## Which biaxial strain in the (001) plane brings CaAl2 (cubic Laves) to the wanted mean nearest-neighbour distance?

At which biaxial strain in the (001) plane does the mean nearest-neighbour distance of CaAl2 (cubic Laves) come to 2.9743 Å, within 0.0005 Å? We run PBEsol calculations in Quantum ESPRESSO 7.5 to find out. At present the workflow accepts just the settings 0, +1, +2 and +3 %.

Our first run uses 0 % and returns 2.9676 Å. The last run leaves the value too low. It is known that stretching a crystal usually moves its atoms apart. Accordingly, the next run takes +2 %, giving 2.9745 Å.

The value is close enough to 2.9743 Å, so no further runs follow. An interpolation between the runs puts the exact value of 2.9743 Å at about +1.94 %.